Screening crystals of two elements for a specified density

Calculations with PBE in the unnamed plane-wave code were used to find, among 12 crystals of two elements, one whose density is 13.8 g/cm³, within 0.4 g/cm³. One candidate was calculated at a time. The following table lists the mean atomic mass of each candidate, as already known:

```
candidate,mean atomic mass (u)
Mo3Ge2 (P4/nmm),87
SbO5 (P6/mmm),34
BeSe2 (Pa-3),56
Rh5Ir (P4/mmm),118
TiSe3 (ReO3 type),71
Al5Cu (P-3m1),33
GeS (Pnma),52
RbH2 (P3_121),29
Co3Bi (Fm-3m),96
MgGe (rock salt),48
CrB3 (I4/mmm),21
Pt3P2 (P-3m1),129
```

Earlier results for crystals of two elements show that those with a higher mean atomic mass mostly have a higher density, and this was used to guide the choice of candidates. The first calculation was done for Co3Bi and gave a density of 11.2 g/cm³. Too low, so the search moved to a higher mean atomic mass, choosing Rh5Ir at 118 u. It gave 13.9 g/cm³. This lies within the tolerance, and the search was stopped after two runs, with this crystal as the result.